## Finding the pressure at which Ca2SbPO6 (Fm-3m) attains a chosen density

Using MACE-MPA-0 in MACE, I searched for the pressure at which the calculated density of Ca2SbPO6 (Fm-3m) equals 4.73 g/cm³ to within 0.02 g/cm³. Calculations can be carried out only at the following settings: 0, 4, 8 and 12 GPa.

I began at 8 GPa and obtained 4.64 g/cm³.

It is known that pressure raises the density. As my value so far was too low, I moved to 12 GPa, where the calculation gave 4.74 g/cm³. This lies within the tolerance around the target of 4.73 g/cm³, so I ended the search after two runs.